The aim here is to find the share of Zn replaced by Cd at which the density of ZnO (zinc blende) equals 6.328 g/cm³ to within 0.030 g/cm³. The calculations use MACE-MPA-0+D3(BJ) as implemented in MACE 0.3.16. Calculations are available only at 0, 25, 50, 75 and 100 %.

The first run, at 0 %, gives 5.556 g/cm³.

A value that is too low at the extreme setting of the range leaves only one direction open. The search continued with 25 % and obtained 5.884 g/cm³.

From a linear estimate through the last two points, the target lies at about 59 %. The next run therefore uses 50 % and gives 6.136 g/cm³.

A straight line through the previous two results crosses the target at about 69 %. Taking the nearest available setting, 75 %, yields 6.313 g/cm³.

With this result inside the tolerance, the search is complete.